# Finding a target effective hole mass among crystals of space group R3

Using PBEsol in VASP, we calculate the effective hole mass of 12 crystals of space group R3 one at a time until one reaches 1.88 mₑ, within 0.10 mₑ.

Previous calculations supply the band gap for all candidates, which the table shows.

| candidate | band gap (eV) |
|---|---|
| TiMnAl2O6 | 0.832 |
| NaLiTaNbSe6 | 0.384 |
| LiMn2FeO6 | 0.640 |
| LiTi2BiO6 | 2.645 |
| Al3GaSe6 | 0.630 |
| Na2Li2Ta3NbO12 | 3.189 |
| AlInGeSnO6 | 1.367 |
| ZrCdAu6S6 | 0.559 |
| Y4AlGaN6 | 1.972 |
| WSn3Pb3O12 | 2.222 |
| TiMnNi2O6 | 0.746 |
| ScGa2BiO6 | 2.970 |

For crystals of space group R3, earlier results link a larger band gap to a larger effective hole mass in most cases. We let this steer the search.

The first candidate is TiMnNi2O6. It gives 1.43 mₑ. The value is too low. Next comes AlInGeSnO6, whose band gap of 1.367 eV is larger, and it gives 1.49 mₑ. That is too low, so we turn to a crystal with a larger band gap: Y4AlGaN6, with 1.972 eV. It gives 0.93 mₑ. Against the rule of thumb, Y4AlGaN6 leaves us further from the target, which shows the limits of the band gap as a guide. We need a higher value, so we choose ScGa2BiO6, with a larger band gap of 2.970 eV. Its result is 1.94 mₑ. This is the crystal we are looking for, so the search stops here.